## Finding the strain along [001] under uniaxial stress that gives ZnCd3Te2Se2 (Cm) a chosen mean nearest-neighbour distance

At which strain along [001] under uniaxial stress does the mean nearest-neighbour distance of ZnCd3Te2Se2 (Cm) reach 2.5712 Å, within 0.0006 Å? We answer this with calculations using LDA in CP2K 2026.2. Runs can be done at -3, -2, -1 and 0 %, and at no other setting.

Starting at 0 %, the calculation gives 2.5753 Å. The next run uses -1 % and gives 2.5722 Å. This choice follows from two facts: the value so far is too high, and stretching a crystal usually moves its atoms apart.

That was a step in the right direction, though not far enough. At -2 %, further on, the result is 2.5693 Å. The target of 2.5712 Å lies between the results of -2 % and -1 %. These two settings are neighbours, so there is nothing left to try between them, and neither result is within the tolerance. The closer result belongs to -1 %, at 2.5722 Å. By linear interpolation, the target would be reached at about -1.3 %.